# Finding the pressure that gives Sc2Ge3Te3Se3 (C2/m) a chosen band gap

The task is to find the pressure at which Sc2Ge3Te3Se3 (C2/m) has a band gap of 0.786 eV, give or take 0.005 eV. We use HSE06 in the unnamed plane-wave code and try one setting after another. The geometry of each crystal was taken from a previous relaxation, which used PBE as its method. Only 0, 0.5, 1 and 1.5 GPa are available as settings for the runs, and any answer must be chosen from among them.

To get started, we calculate at 0 GPa and obtain 0.852 eV.

Since the first run sat at the edge of the available settings and its value was too high, all remaining candidates lie on one side. Of these, 1 GPa comes next, and it gives 0.788 eV. That result is close enough to the target, 0.786 eV, and the search ends after two runs.